**Search over share of Mg replaced by Ti for a specified lattice parameter a of MgB2 (P6/mmm)**

This entry records a search for the share of Mg replaced by Ti at which MgB2 (P6/mmm) has a lattice parameter a of 3.047 Å, to within 0.002 Å. All runs use PBEsol in VASP. No settings other than 0, 25, 50, 75 and 100 % could be computed in this series.

At 75 %, the result was 3.032 Å.
As the value is too low and the direction is not yet known, a second point was calculated at 100 %. The result was 3.018 Å.
According to a linear estimate based on the last two runs, the target lies at about 48 %. The nearest possible setting is 50 %, and it gave 3.046 Å.
The result agrees with the target of 3.047 Å within the tolerance, so no further runs are needed. The search took three runs.